# Finding the biaxial strain in the (001) plane that gives NiPd2PtSi4 (Pm) a desired density

The question here is at which biaxial strain in the (001) plane the density of NiPd2PtSi4 (Pm) reaches 8.40 g/cm³, within 0.01 g/cm³. Calculations with PW91 in SIESTA 5.4.2 are used to answer it. Calculations are available only at the following settings: -2.4, -1.6, -0.8 and 0 %.

A first calculation at 0 % yields 8.22 g/cm³. With the result too low, we can rely on a simple physical fact: stretching a crystal usually lowers its density. The setting that this suggests next is -0.8 %, and it gives 8.28 g/cm³. The last two runs, joined by a straight line, suggest about -2.40 %. We therefore try -2.4 %, the nearest available setting, which gives 8.40 g/cm³. That is close enough to the target of 8.40 g/cm³, and the search stops.